Which of 10 crystals that contain fluorine has a Debye temperature of 200.53 K, within 10.00 K? We calculate the Debye temperature with PBE+D3(BJ) in SIESTA 5.4.2, one candidate at a time. Each candidate comes with a known mean atomic mass, listed here.

| candidate | mean atomic mass (u) |
|---|---|
| KAgGeF6 (F-43m) | 37 |
| K2MgH2F2 (I4/mmm) | 20 |
| KAgSnF6 (F-43m) | 42 |
| Li2SnF6 (P-31m) | 27 |
| KAgSiF6 (F-43m) | 32 |
| CaPbF4 (R-3m) | 54 |
| Cs2CdF4 (I4/mmm) | 65 |
| BaLiTeF (P4/nmm) | 73 |
| Cs2CdCl2F2 (I4/mmm) | 70 |
| K4IF3 (Pm-3m) | 43 |

The choice of the next candidate follows a trend seen in earlier results for crystals that contain fluorine: a higher mean atomic mass mostly comes with a lower Debye temperature.

The first candidate is K2MgH2F2, and its Debye temperature comes out as 423.31 K.

This result is too high, so we turn to a crystal with a higher mean atomic mass: Cs2CdF4, whose mean atomic mass is 65 u. It gives 202.23 K.

Cs2CdF4 meets the target with 202.23 K, after two runs.